# Selecting, from crystals that contain tantalum, a crystal of given longitudinal speed of sound

Among 10 crystals that contain tantalum, one with a longitudinal speed of sound of 6.306 km/s within 0.090 km/s is sought. Candidates are calculated one after the other with MACE-MPA-0 using MACE. The volume per atom of each candidate is known from earlier calculations and is listed in the following table.

| candidate | structure | volume per atom (Å³) |
|---|---|---|
| HfTiTa2Si8 | Cm | 14.905 |
| Li16Ta2As8O | R-3 | 17.512 |
| Sr2TaInO6 | P4/mmm | 14.210 |
| TaSiC2 | P-4m2 | 12.109 |
| TiTaSi2 | Pmc2_1 | 14.982 |
| Ta4PtSnC4 | P3m1 | 15.681 |
| TaNbO4 | Pmn2_1 | 12.163 |
| LaMg2TaO6 | C2/m | 13.865 |
| TaFeO4 | P2_1/c | 11.508 |
| ScTaZnRe | F-43m | 16.364 |

The choice of candidates draws on earlier results for crystals that contain tantalum, which indicate that a larger volume per atom mostly goes together with a lower longitudinal speed of sound.

1. Starting with Li16Ta2As8O, the calculated longitudinal speed of sound is 4.280 km/s.
2. Since the result falls short of the target, the next candidate is chosen with a smaller volume per atom. This is LaMg2TaO6, with a volume per atom of 13.865 Å³, and its calculation yields 5.806 km/s.
3. A linear estimate from the last two results puts the target near a volume per atom of 12.670 Å³. The closest remaining candidate is TaNbO4 (12.163 Å³), which yields 6.309 km/s.

The calculation for TaNbO4 gives 6.309 km/s, which satisfies the target of 6.306 km/s. The search thus ends after three runs.